ZrV5CN5 (P3m1): setting the mean nearest-neighbour distance by biaxial strain in the (0001) plane

Target: a mean nearest-neighbour distance of 2.0564 Å ± 0.0020 Å for ZrV5CN5 (P3m1), by adjusting the biaxial strain in the (0001) plane. Calculations: r2SCAN, VASP. Settings available for runs: -1, 0, +1 and +2 %. Intermediate values are not covered.

At 0 %, the calculation gives 2.0669 Å. The value so far is too high. Since stretching a crystal usually moves its atoms apart, the next setting is -1 %, which gives 2.0571 Å. This meets the target of 2.0564 Å within tolerance, and the search ends after two runs in total.